## Matching a required Young's modulus among crystals that contain aluminium

Among 12 crystals that contain aluminium, one with a Young's modulus of 101.99 GPa to within 6.00 GPa is sought. Each candidate in turn is calculated with PET-OMat-S in UPET 0.3.1.

For each candidate the formation energy is already known from earlier work of this kind and appears in the table that follows.

| candidate | formation energy (eV/atom) |
|---|---|
| HfAl3 (I4/mmm) | -0.381 |
| Al4Ga4SbN7 (Cm) | -0.609 |
| AlCdSbSe (R3m) | -0.416 |
| Al3Ga2As3N2 (Cm) | -0.418 |
| Al3NiPt (P3m1) | -0.790 |
| TiAl2CoPt2 (Amm2) | -0.760 |
| Al2Ga2InSb5 (Cm) | -0.129 |
| Sc7AlN8 (C2/m) | -1.842 |
| AlGaIn2Se4S2 (P1) | -0.543 |
| AlGaPN (Pm) | -0.460 |
| Al5As3P2 (Imm2) | -0.536 |
| Al6PtRh4Ir (P4/mmm) | -1.031 |

For crystals that contain aluminium, previous results indicate that the Young's modulus is mostly lower where the formation energy is higher. The search uses this to select candidates.

For Sc7AlN8, the first candidate, the calculated Young's modulus is 351.32 GPa. This is too high, so a crystal with a higher formation energy comes next: Al5As3P2, with a formation energy of -0.536 eV/atom. It gives 105.63 GPa. This crystal is therefore the one sought, and the search ends.